### Screening crystals that contain sulfur for a target mean nearest-neighbour distance

Task: find which of 9 crystals that contain sulfur has a mean nearest-neighbour distance of 2.6162 Å, within 0.0200 Å. The mean nearest-neighbour distance is calculated for one candidate at a time with PET-OMat-S in UPET. Each candidate is listed with its known mean atomic mass:

| candidate | structure | mean atomic mass (u) |
|---|---|---|
| Be3Cd2TeS4 | R3m | 50.8 |
| AuBiS2 | R-3m | 117.5 |
| NaCu4S3 | P4/mmm | 46.7 |
| FeSb2S4 | Pnma | 61.1 |
| CuSbS2 | Pnma | 62.4 |
| Mg4Se3S | P-43m | 45.8 |
| ZrSeS | Cm | 67.4 |
| GaCuSeS | Cc | 61.1 |
| ZnPb2Te2S | P3m1 | 127.8 |

Earlier results for crystals that contain sulfur indicate that those with a higher mean atomic mass mostly have a larger mean nearest-neighbour distance, and the search uses this. Run 1: FeSb2S4, giving 2.3695 Å. To raise the result, ZnPb2Te2S is tried, with a higher mean atomic mass of 127.8 u. It gives 2.7967 Å. Since the value is too high, the next candidate is AuBiS2, whose mean atomic mass is lower (117.5 u). Result: 2.7821 Å. Next, with a lower mean atomic mass: ZrSeS (67.4 u), giving 2.6178 Å. The search stops here, since this crystal matches 2.6162 Å.